## Adjusting share of S replaced by Te to reach a target longitudinal speed of sound for Zn4Be2Se3S3 (Cm)

Using PET-OMat-S in UPET 0.3.1, I search for the share of S replaced by Te that gives Zn4Be2Se3S3 (Cm) a longitudinal speed of sound of 4.2 km/s, with a tolerance of 0.1 km/s. Runs are possible at 0, 33.3, 66.7 and 100 %, and at no settings outside this list.

At 66.7 %, the first calculation yields 4.4 km/s. The value is above the target. With a single run I cannot tell which direction lowers it, so I try 0 % next and get 5.2 km/s. That moved away from the target. I turn around and try 100 %, which gives 4.2 km/s. With that, the target is met and no further runs are needed.